Using PBEsol in the unnamed code, we search for the pressure at which the lattice parameter c of GeSnSeS (R3m) lies within 0.07 Å of 19.78 Å. Only the settings 0, 2, 4 and 8 GPa are open to calculation, so the search proceeds over this list alone.

Starting at 0 GPa, we find 19.95 Å. So far the value is too high. Since pressure usually shortens the lattice parameters, the next setting should lie on the side that corrects this, and we therefore try 2 GPa, which gives 19.58 Å. The search therefore ends without a setting that satisfies the tolerance. Between the neighbouring settings 0 GPa and 2 GPa the result passes through the target of 19.78 Å, but neither run lands close enough to it. The best we can offer is 0 GPa, with 19.95 Å. Interpolating linearly between the two results, we would expect to reach the target at about 0.9 GPa.